The target for Sc3GaO6 (R-3) is a minimum direct gap of 4.373 eV, within 0.008 eV. The setting to find is the pressure, and PBEsol calculations in SIESTA 5.4.2 are used for it. The geometries used here had been relaxed with PBE first. Only a fixed set of settings can be run here: 0, 3, 6 and 12 GPa.

A first run at 0 GPa comes out at 4.304 eV.

We started at the end of the range, and the result came out too low. That leaves settings on one side only. Next is 6 GPa, which gives 4.412 eV.

Drawing a straight line through the last two results gives roughly 3.8 GPa. The nearest setting we can use is 3 GPa, and it gives 4.368 eV.

That matches 4.373 eV within the tolerance, so no more runs are needed.